For AlIn3N4 (R3m), the biaxial strain in the (0001) plane is sought at which the density equals 6.11 g/cm³ to within 0.01 g/cm³. The calculations employ PBE and were run in VASP. Only the settings -0.8, 0, +0.8 and +1.6 % are open to calculation in the present work.

The initial run was made at 0 % and produced 6.04 g/cm³.

Because stretching a crystal usually lowers its density, a value that is too low indicates which side of the range to pursue. The run at -0.8 % was chosen on that basis and yields 6.11 g/cm³.

The search is therefore complete, having required two runs in total.